The mean nearest-neighbour distance of GaSb (wurtzite) is to be brought to 2.6753 Å, within 0.0006 Å, by choice of the strain along [0001] under uniaxial stress. Runs at several settings are calculated with PBE in GPAW. The runs are restricted to -1.5, -1, -0.5 and 0 %.

The search is started at -1 %, where 2.6818 Å results. Because stretching a crystal usually moves its atoms apart, a value that is too high indicates on which side the next setting should lie. The setting -1.5 % was taken and yielded 2.6752 Å.

With this, the target of 2.6753 Å is met within the tolerance, and the search is ended. Interpolation between the runs places exactly 2.6753 Å at about -1.492 %.